# Finding the share of Ga replaced by In that gives GaS (R-3m) a target volume per atom

I searched for the share of Ga replaced by In that gives GaS (R-3m) a volume per atom of 22.8 Å³, accepting a deviation of 0.2 Å³. All runs used r2SCAN+D3(BJ) with VASP. Calculations can only be run at the following settings: 0, 25, 50, 75 and 100 %.

At 0 %, the calculation gives 21.5 Å³.

An extreme setting was used first, and the value it produced is too low. The remaining options are all on one side, so the next run is at 25 %, with the result 22.7 Å³.

That is close enough to the target of 22.8 Å³, and the search concludes after two runs.